## Share of Pt replaced by Rh as a control on the Poisson's ratio of Pt (fcc)

Calculations with PET-OMAD-S in UPET 0.3.1 serve to locate the share of Pt replaced by Rh at which Pt (fcc) reaches a Poisson's ratio of 0.4270, within 0.0100. Only the settings 0, 25, 50, 75 and 100 % were available for the runs.

At 50 %, the first run yields 0.3030. A second run at 25 % is needed, because the value is too low and one point alone does not show the direction. It gives 0.3583.

The direction was right, the distance not. At 0 %, further on, the result is 0.4283. With 0.4283 at 0 %, the target is met after three runs.